Which of 14 crystals that contain palladium has a volume per atom of 11.926 Å³, within 0.300 Å³? To answer this, the candidates are calculated one at a time with SevenNet-l3i5 in SevenNet 0.13.0. For each candidate, the known mean atomic mass is listed below.

\begin{tabular}{lrr}
\hline
candidate & structure & mean atomic mass (u) \\
\hline
InPd & CsCl type & 110.6 \\
PdPt2 & CdI2 type & 165.5 \\
Zr4PdPt3Si4 & Pm & 97.4 \\
Fe5CuPd2N2 & I4/mmm & 58.4 \\
FePd3 & Cu3Au type & 93.8 \\
SrPd2AsP & P4mm & 81.3 \\
LiPd2Bi & Heusler & 107.2 \\
BaLaPd4As4 & C2/m & 100.2 \\
FeNiPd2 & P2/m & 81.8 \\
Co5Pd & P4/mmm & 66.8 \\
CoPd & R-3m & 82.7 \\
TlPd6BBi & P-6 & 118.1 \\
PdSi & Pnma & 67.3 \\
Ni6Pd2Si3Ge & Pm & 60.2 \\
\hline
\end{tabular}

Earlier work on crystals that contain palladium gives a rule. A higher mean atomic mass mostly means a larger volume per atom. The search follows this rule. The search starts with PdPt2. It gives 15.617 Å³. This is too high. So the next candidate should have a lower mean atomic mass. It is InPd, with a mean atomic mass of 110.6 u. It gives 18.116 Å³. Against the rule of thumb, InPd moved the result away from the target. So the mean atomic mass is only a rough guide. The search goes on. To lower the result, we pick Fe5CuPd2N2, whose mean atomic mass is lower at 58.4 u. The calculation gives 11.636 Å³. So this crystal meets the target of 11.926 Å³. The search stops.